The question is which of 8 crystals of space group R3m that contain selenium has an effective hole mass of 0.093 mₑ, within 0.010 mₑ. The effective hole mass is calculated with r2SCAN+rVV10 in VASP, one candidate at a time. These values rest on structures relaxed with PBE+D3(BJ).

Previous calculations provide the minimum direct gap for all candidates, as follows:

<table>
<tr><th>candidate</th><th>minimum direct gap (eV)</th></tr>
<tr><td>ScAsTeSe2</td><td>0.9</td></tr>
<tr><td>ScBiTeSe2</td><td>1.3</td></tr>
<tr><td>SbAsTeSe2</td><td>0.4</td></tr>
<tr><td>ScInTeSe2</td><td>1.6</td></tr>
<tr><td>InSbTeSe2</td><td>1.1</td></tr>
<tr><td>MoTeSe</td><td>1.4</td></tr>
<tr><td>Sb2TeSeS</td><td>0.6</td></tr>
<tr><td>InBi2SbSe6</td><td>0.5</td></tr>
</table>

Earlier results for crystals of space group R3m that contain selenium show that those with a larger minimum direct gap mostly have a larger effective hole mass. I used this to choose the candidates. ScAsTeSe2 comes first. The calculation gives 0.408 mₑ. That is too high, so the next candidate has a smaller minimum direct gap: SbAsTeSe2, at 0.4 eV. It gives 0.095 mₑ. This is the crystal I was looking for, so the search ends here.